Tuning the mean nearest-neighbour distance of TaNbP2 (P-6m2) through the biaxial strain in the (0001) plane

Calculations with PBEsol in GPAW are used to find the biaxial strain in the (0001) plane at which the mean nearest-neighbour distance of TaNbP2 (P-6m2) comes to 2.521 Å, within 0.001 Å. The available runs cover 0, +0.75, +1.5 and +2.25 % and nothing in between.

The search opens at +2.25 %, where the result is 2.536 Å.
The value so far is too high. Since stretching a crystal usually moves its atoms apart, the next setting to try is +0.75 %, which gives 2.526 Å.
Drawing a straight line through the last two points puts the target near 0.00 %. The closest setting we can use is 0 %, and it yields 2.521 Å.
With the target reached within the tolerance, no further runs are needed. In total the search took three runs.